**Screening crystals that contain boron for a specified net spin moment per atom**

The question was which of 11 crystals that contain boron has a net spin moment per atom of 0.157 μB, within 0.020 μB. The net spin moment per atom was calculated with PBEsol in VASP 6.6.1, for one candidate at a time.

Listed below is the mean nearest-neighbour distance of each candidate, taken from earlier calculations.

```
candidate          mean nearest-neighbour distance (Å)
FeMoB2 (Pmc2_1)                                 1.9842
FeCoB (Cm)                                      2.0947
MnFeB (Ima2)                                    2.0991
Zr2MnMoB8 (Pmmm)                                1.9971
Co4NiPt3B4 (Amm2)                               2.1177
VMnB4 (Pmmm)                                    1.8906
FeB2 (P6/mmm)                                   1.9002
FeCo2NiB4 (Amm2)                                1.9459
Ba2CoB6O12 (R-3)                                1.5209
MnFe2Ni3B6 (Amm2)                               1.9532
FeCoB2 (Imma)                                   1.9465
```

For crystals that contain boron, a larger mean nearest-neighbour distance has been found in earlier results to go mostly with a larger net spin moment per atom. The choice was guided by this.

A value of 0.936 μB was obtained for FeCoB, the first candidate. The result exceeded the target, and Ba2CoB6O12, whose mean nearest-neighbour distance was 1.5209 Å, was chosen for its smaller mean nearest-neighbour distance. It gave 0.143 μB. The tolerance is met, so this is the crystal that was being looked for.